### Screening films that contain niobium by work function

This search goes through 11 films that contain niobium for a work function of 4.63 eV, within 0.05 eV. PBE calculations in Quantum ESPRESSO 7.5 treat one candidate at a time. Each candidate's mean nearest-neighbour distance is already known from earlier calculations, as listed below.

```
candidate,crystal structure,film,mean nearest-neighbour distance (Å)
NbIr3(111),Cu3Au type,9.1 Å,2.6654
TaNbMo2(010),–,"9 Å, Nb at the surface",2.7320
Ta2NbRu3(110),P4/mmm,8.7 Å,2.6384
NbW2Si6(110),C2/m,8.6 Å,2.5257
NbW2(100),Fmmm,8.0 Å,2.6107
Nb2MoCN2(11-20),P-6m2,8.9 Å,2.1260
Ta3Nb2C5(001),–,"11 Å, Nb at the surface",2.1897
NbNi3(100),I4/mmm,7.3 Å,2.5019
Ti3NbAl2C2(11-20),P3m1,6.1 Å,2.2173
TiNbCN(11-20),R3m,7.7 Å,2.0749
Nb3B2(100),P4/mbm,12.4 Å,2.1794
```

Among films that contain niobium, a larger mean nearest-neighbour distance has mostly gone with a larger work function in earlier results. The choice follows this trend.

Starting with TiNbCN(11-20) gives 3.52 eV. Below the target. NbW2Si6(110) has a larger mean nearest-neighbour distance, 2.5257 Å, and gives 4.72 eV. By a straight line through the two latest results, the target lies near a mean nearest-neighbour distance of 2.4919 Å. NbNi3(100), at 2.5019 Å, is nearest and gives 4.52 eV. The search stops here. Judging by the results and the rule that guided the search, a crystal with 4.63 eV should have a mean nearest-neighbour distance from 2.5019 Å to 2.5257 Å. No candidate still untried has a mean nearest-neighbour distance in that window. The closest was NbW2Si6(110), with 4.72 eV.